Which of 13 crystals of three elements has a density of 4.293 g/cm³, within 0.200 g/cm³? The density is calculated for one candidate at a time, with SevenNet-0 in SevenNet 0.13.0. The mean atomic mass is already available for each candidate. It is shown in the table.

| candidate | mean atomic mass (u) |
|---|---|
| Hf3NbO8 (Cmmm) | 63 |
| LaH3O3 (P6_3/m) | 27 |
| SrPbO3 (I4/mcm) | 69 |
| Zr4H3F (I-42m) | 48 |
| Al4Ni3Ag (R-3m) | 49 |
| HfSnSe4 (P-4m2) | 102 |
| NaBiF4 (R-3m) | 51 |
| HfSO5 (Pnma) | 42 |
| In3BN4 (Pm) | 51 |
| Zr6ZnNi (Pm-3) | 84 |
| Sr3SbAs (Pm-3m) | 92 |
| LiAlF4 (R-3m) | 18 |
| Al2SbP (F-43m) | 52 |

Earlier results for crystals of three elements suggest a rule. A higher mean atomic mass mostly comes with a higher density. Candidates were chosen with this in mind.

1. The first candidate is LiAlF4. Its density is 3.212 g/cm³.
2. The result is below the target. So the next candidate has a higher mean atomic mass: LaH3O3, at 27 u. It gives 4.322 g/cm³.

The crystal meets the condition. The search took two runs.